Question: which of 10 molybdenum-doped crystals that contain carbon has a change in volume per atom of -0.52 %, within 0.07 %? The change in volume per atom is calculated for one candidate at a time, with PET-OMat-S in UPET. Each candidate already has a calculated distance to the site's neighbours. These are:

```
candidate    crystal structure                      defect  mean distance to neighbours (Å)
HfNbW2C3                   R3m  Mo-doped, cell of 28 atoms                            2.158
Ti3Ta3Al2C4              P-3m1  Mo-doped, cell of 48 atoms                            2.229
V3Al2WC2                  P3m1  Mo-doped, cell of 32 atoms                            2.092
Hf7TiC4N4                 Pmm2  Mo-doped, cell of 32 atoms                            2.290
HfTaCN                      Cm  Mo-doped, cell of 24 atoms                            2.217
V2AlC                 P6_3/mmc  Mo-doped, cell of 32 atoms                            2.082
TaVC2                 I4_1/amd  Mo-doped, cell of 32 atoms                            2.179
HfNb3C4                   R-3m  Mo-doped, cell of 32 atoms                            2.238
Ta2Nb2C3                   R3m  Mo-doped, cell of 28 atoms                            2.110
Hf4CN3                    Cmmm  Mo-doped, cell of 32 atoms                            2.294
```

Guide for the choice: in earlier results for molybdenum-doped crystals that contain carbon, a larger distance to the site's neighbours mostly comes with a smaller change in volume per atom. Starting with Mo-doped Ti3Ta3Al2C4, the change in volume per atom comes out at -0.37 %. The result is above target. Next comes Mo-doped HfNb3C4, whose distance to the site's neighbours is larger at 2.238 Å, and it gives -0.55 %. This crystal fits the target, and the search ends after two runs.